The aim is to find the biaxial strain in the (0001) plane at which AlGa2As3 (P3m1) has a band gap of 1.09 eV, to within 0.04 eV. I use G0W0@PBE in VASP. I used structures that had already been relaxed with PBEsol. Available settings: -1.5, 0, +1.5 and +3 %. Calculations at other settings are not possible.

Starting at 0 %, I get 1.44 eV.

The value is above the target. To find the direction, I run a second point at +3 %, which gives 0.70 eV.

Fitting a straight line to the last two runs, I expect the target near +1.4 %. The run at +1.5 %, the nearest option, gives 1.10 eV.

That is within the tolerance, so the search ends here.